### Searching crystals of space group R3m that contain phosphorus for a target lattice parameter a

Our task is to find, among 9 crystals of space group R3m that contain phosphorus, a crystal with a lattice parameter a of 4.15 Å, within 0.02 Å. Each candidate is calculated in turn with PW91, using SIESTA. The mean atomic mass of each candidate is known beforehand and is listed below.

```json
[
  {"candidate": "GaInAsP", "mean atomic mass (u)": 73},
  {"candidate": "Ga3In2P5", "mean atomic mass (u)": 59},
  {"candidate": "GaIn3As3P", "mean atomic mass (u)": 84},
  {"candidate": "GaInSbP", "mean atomic mass (u)": 84},
  {"candidate": "Al4Ga3As2P5", "mean atomic mass (u)": 44},
  {"candidate": "GaInP2", "mean atomic mass (u)": 62},
  {"candidate": "Ga8SbP5N2", "mean atomic mass (u)": 54},
  {"candidate": "In2SbP", "mean atomic mass (u)": 96},
  {"candidate": "InBP2", "mean atomic mass (u)": 47}
]
```

Our choice is guided by earlier results for crystals of space group R3m that contain phosphorus, in which a higher mean atomic mass mostly went along with a larger lattice parameter a.

1. The first candidate is Ga8SbP5N2, and the calculation gives a lattice parameter a of 3.82 Å.
2. As the last result is too low, we pick GaInAsP, whose mean atomic mass of 73 u is higher, and find 4.16 Å.

Since this is within the tolerance of the target, this crystal is the one we were looking for.